The goal was to find, among 14 sheets that contain sulfur, a crystal with an electron affinity of 5.8 eV, give or take 0.1 eV. Candidates were calculated one by one with r2SCAN+rVV10 in the unnamed code.

For each candidate, the band gap was known from previous calculations. These values are collected in the following table.

```
candidate                    form  band gap (eV)
ZrSnS4                   3 layers           0.50
Li3Ga2InS6           single layer           2.89
Zr3SnS8                  3 layers           0.29
HfSn3S8                  3 layers           1.16
SnS                      3 layers           1.15
WS2         turned 180°, S over W           1.55
Ga3SeS2              single layer           2.74
Hf3SnSe2S6           single layer           0.31
SnS2                     2 layers           1.90
Hf4PtSe2S8           single layer           1.22
Li3ScGa2S6           single layer           2.81
MnPS3                    2 layers           0.80
Nb2S5                    2 layers           1.01
Mo3Se2S4             single layer           1.71
```

The choice of candidates drew on a pattern seen earlier in sheets that contain sulfur: where the band gap was larger, the electron affinity was mostly smaller.

The calculation for Zr3SnS8, the first candidate, gave 6.6 eV. Since the value was above the target, Nb2S5 was tried next, with a larger band gap of 1.01 eV. The result was 5.9 eV. With that result, the search had found its crystal after two runs.